Setting the transverse strain of Cu5AuSn6 (P-3m1) by variation of strain along [0001] under uniaxial stress

Target for this series: a transverse strain of -0.19 % for Cu5AuSn6 (P-3m1), within 0.04 %, by adjusting the strain along [0001] under uniaxial stress. Calculations are done with AM05 in SIESTA. It should be recorded that runs were possible at -1.5, -0.75, +0.75 and +1.5 % and at no other settings.

The series began at -0.75 %, with a result of 0.20 %. It is known that a crystal that is stretched in one direction usually shrinks across it. As the present value is too high, the search moved to +1.5 %, which gave -0.38 %. The last two results, joined by a straight line, indicate roughly +0.76 %. At +0.75 %, the closest setting, the result was -0.19 %. The result agrees with the target of -0.19 % within the tolerance, so no further runs are needed. The search took three runs.